**A target bulk modulus among crystals that contain oxygen**

The runs below search 9 crystals that contain oxygen for one with a bulk modulus of 70.3 GPa, within 4.0 GPa. Candidates are taken in turn, and each is calculated with MACE-MPA-0 in MACE 0.3.16. Earlier calculations give the formation energy of each candidate, and these values are listed in the following table.

```
candidate,formation energy (eV/atom)
Hf2GeSnO8 (Immm),-2.705
HfGeN2O (Cc),-1.310
GdSc3O6 (Cm),-3.554
Na2In2SeO3 (Imm2),-1.364
KLaZrTiO6 (P2/m),-3.199
BaSrZrTiO6 (F-43m),-3.307
Ba2LaTaO6 (C2/m),-3.254
Y2TaBiO7 (Imma),-2.986
Mg4TiSnO8 (F-43m),-2.690
```

In earlier results for crystals that contain oxygen, a lower bulk modulus mostly appears together with a higher formation energy, and the search used this relation to decide which candidates to calculate.

The search begins with Y2TaBiO7, and the calculation gives 152.2 GPa. Since the value lies above the target, the search moves to a higher formation energy and takes HfGeN2O (-1.310 eV/atom), which yields 44.2 GPa. To bring the value up, the search turns to Na2In2SeO3, which has a lower formation energy of -1.364 eV/atom. Its result is 52.8 GPa. That result is too low, so the next candidate is a crystal with a lower formation energy: Mg4TiSnO8, whose formation energy is -2.690 eV/atom. It gives 144.8 GPa. The search ended after four runs without a match. Taken together, the results so far and the rule that guided the search point to a crystal with a formation energy between -2.690 eV/atom and -1.364 eV/atom, but none of the untried candidates falls in that range. The closest result was that of Na2In2SeO3, at 52.8 GPa.